Calculations with PET-MAD-S 1.6+D3(BJ) in UPET were used to find the strain along [1-100] under uniaxial stress at which Si2Ge3Sn7 (P3m1) has a mean nearest-neighbour distance of 2.5805 Å, within 0.0007 Å. Calculations are available only at -2.4, -1.6, -0.8 and 0 %.

The starting point was 0 %, which gave 2.5943 Å. So far the result is too high. It is known that stretching a crystal usually moves its atoms apart. The search therefore moves to -1.6 %. There the value is 2.5843 Å. From the last two runs, a linear estimate puts the target at about -2.21 %. The run at the nearest setting, -2.4 %, yielded 2.5801 Å. This meets the tolerance. In total, the search required three runs.

The runs described in this section are listed below in the order of execution.

| strain (%) | mean nearest-neighbour distance (Å) |
|---|---|
| 0 | 2.5943 |
| -1.6 | 2.5843 |
| -2.4 | 2.5801 |